Finding a crystal with the wanted maximum zone-centre phonon frequency without LO shift among crystals of space group Imm2

The question is which of 12 crystals of space group Imm2 has a maximum zone-centre phonon frequency without LO shift of 300.5 cm⁻¹, within 9.0 cm⁻¹. I calculated candidates one at a time using PBE in Quantum ESPRESSO 7.5. The table below gives the bulk modulus of each candidate, taken from earlier calculations.

| candidate | bulk modulus (GPa) |
|---|---|
| Al2B3PN4 | 227 |
| In3SbP2 | 50 |
| Zn3Te2Se | 48 |
| Al3As2P | 72 |
| Nb2AsP | 175 |
| Mg3Se2S | 48 |
| AlGa2P2N | 99 |
| GaIn2Sb2P | 45 |
| AlGaInP3 | 72 |
| AlGa2As2P | 69 |
| AlGa2Sb3 | 48 |
| Al2GaSb2As | 51 |

In earlier results for crystals of space group Imm2, the maximum zone-centre phonon frequency without LO shift is mostly higher when the bulk modulus is higher. This trend guides the choice.

First candidate: AlGa2P2N, with 502.6 cm⁻¹. Since the result is above the target, I picked GaIn2Sb2P, with a lower bulk modulus of 45 GPa. Its result is 289.5 cm⁻¹. Below the target, so I went to a higher bulk modulus. Zn3Te2Se (48 GPa) gives 200.3 cm⁻¹. Zn3Te2Se did not follow the rule of thumb and moved away from the target, so bulk modulus alone does not decide it. The search goes on. Since the result is below the target, I picked AlGaInP3, with a higher bulk modulus of 72 GPa. Its result is 416.6 cm⁻¹. Drawing a straight line through the last two results points to a bulk modulus near 59 GPa. I ran Al2GaSb2As, with 51 GPa, and got 334.9 cm⁻¹. To bring the value down I chose In3SbP2, with a lower bulk modulus (50 GPa). It gives 301.3 cm⁻¹. The result for In3SbP2 is 301.3 cm⁻¹, close enough to 300.5 cm⁻¹. Done after six runs.